Finding the pressure that gives KTaO3 (cubic perovskite) the wanted volume per atom

Using the unnamed code with PBE, I looked for the pressure at which the volume per atom of KTaO3 (cubic perovskite) came to 12.73 Å³, allowing a deviation of 0.04 Å³. The calculations could only be run at -2, -1, 0, 0.3, 0.7, 1.5, 5 and 10 GPa.

The starting point was 10 GPa, and the run there gave 12.43 Å³.

With the result too low, I used the fact that pressure lowers the volume per atom to pick the side of the next step. 0.3 GPa gave 13.02 Å³.

The last two runs, joined by a straight line, pointed to about 5.07 GPa. The closest setting I could use was 5 GPa, and it gave 12.71 Å³.

That was within the tolerance of the target, so the search stopped there.